Our target is a transverse strain of 0.6 % for Si4GeC3 (Amm2), with a tolerance of 0.1 %. The setting we vary is the strain along [001] under uniaxial stress, and each run uses PET-OMat-S in UPET 0.3.1. The available settings are -2, -1, +1 and +2 %. Calculations at any other setting cannot be requested.

A first run at +2 % yields -0.5 %.

The next run uses +1 %. It was chosen because the value so far is too low and because a crystal that is stretched in one direction usually shrinks across it. The result is -0.3 %.

The last step went the right way but not far enough, so the next run is at -1 %, further on. It gives 0.3 %.

Fitting a straight line to the last two runs places the target at about -2.0 %. We take -2 %, the nearest available setting, which yields 0.6 %.

This meets the target within the tolerance, and the search is complete after four runs.